Locating a crystal of required ionisation energy among films that contain tellurium

The task is to find, among 12 films that contain tellurium, one with an ionisation energy of 5.3 eV ± 0.1 eV. The candidates are calculated one after another with WC in GPAW. The structures used here come from an earlier relaxation with PBEsol. Earlier calculations have already determined the band gap of each candidate. These values are listed here.

```json
[
  {"candidate": "Mg3HgTe2S2(11-20)", "crystal structure": "P3m1", "film": "4.3 Å", "band gap (eV)": 2.75},
  {"candidate": "Ge3TeSeS(11-20)", "crystal structure": "P3m1", "film": "7.9 Å", "band gap (eV)": 0.76},
  {"candidate": "Mg2ZnHg2Te5(010)", "crystal structure": "Cm", "film": "9.0 Å", "band gap (eV)": 1.46},
  {"candidate": "TeO2(101)", "crystal structure": "P4_12_12", "film": "8.1 Å", "band gap (eV)": 2.16},
  {"candidate": "Zn2TeS(11-20)", "crystal structure": "R3m", "film": "6.1 Å", "band gap (eV)": 1.80},
  {"candidate": "SnPbTe2(11-20)", "crystal structure": "R-3m", "film": "9.0 Å", "band gap (eV)": 0.69},
  {"candidate": "MgZnTe2(11-20)", "crystal structure": "P3m1", "film": "8.8 Å", "band gap (eV)": 2.28},
  {"candidate": "Mg3Te2S(11-20)", "crystal structure": "P-3m1", "film": "10.0 Å", "band gap (eV)": 0.44},
  {"candidate": "Sb4Te3Se3(010)", "crystal structure": "C2/m", "film": "4.2 Å", "band gap (eV)": 1.32},
  {"candidate": "Na3PTeS3(001)", "crystal structure": "–", "film": "14 Å, Te at the surface", "band gap (eV)": 1.64},
  {"candidate": "InTe(110)", "crystal structure": "C2/m", "film": "8.3 Å", "band gap (eV)": 0.40},
  {"candidate": "Hg2TeSe(110)", "crystal structure": "–", "film": "9 Å, Te at the surface", "band gap (eV)": 0.48}
]
```

For films that contain tellurium, earlier results indicate that a larger band gap mostly goes with a higher ionisation energy. The search uses this relation.

For TeO2(101), chosen first, the result is 5.7 eV. Since the value exceeds the target, we turn to a crystal with a smaller band gap, Mg2ZnHg2Te5(010) (1.46 eV). Its result is 5.3 eV. Since this value is within the tolerance of the target, the crystal is the one sought, found after two runs.